The question was at which pressure the minimum direct gap of Ga3InSe2S2 (P3m1) would reach 1.03 eV, within 0.01 eV, and we answered it with PBE+D3(BJ) calculations in VASP 6.6.1. Only the settings 0, 1.5, 3 and 4.5 GPa are admissible for the calculations.

We started at 1.5 GPa and got 0.96 eV. That was too low, and from one run we could not tell which way to move, so we ran a second one at 3 GPa. It gave 1.03 eV. That landed within the tolerance, which ended the search.